Here we search for the biaxial strain in the (001) plane that gives NiSbS (P2_13) a volume per atom of 18.01 Å³, within 0.03 Å³, using MACE-MPA-0 in MACE 0.3.16. The choice is limited to 0, +0.8, +1.6 and +2.4 %, the only settings at which runs can be made.

The search begins at 0 %, which gives 17.63 Å³. The value is too low. Since stretching a crystal usually gives it more volume, the next setting to try is +0.8 %, which gives 17.83 Å³. A straight line through the last two runs reaches the target at about +1.52 %. The nearest available setting is +1.6 %, which gives 18.03 Å³. This is within the tolerance, so the search stops here.